## What pressure brings the lattice parameter a of AlBAs2 (P-4m2) to a target value

To find the pressure at which the lattice parameter a of AlBAs2 (P-4m2) comes to 3.601 Å (within 0.004 Å), I ran r2SCAN calculations in VASP 6.6.1. Runs were only possible at 0, 2, 4 and 6 GPa, so the answer is limited to those points.

At 6 GPa, the first calculation comes out at 3.587 Å.
The value so far is too low. Since pressure usually shortens the lattice parameters, the next setting to try is 4 GPa, which gave 3.609 Å.
In the end no available setting works. The target, 3.601 Å, lies between the results of the neighbouring settings 4 GPa and 6 GPa, and both fall outside the tolerance. 4 GPa is closest, at 3.609 Å, and a straight-line estimate between the two puts the target near 4.7 GPa.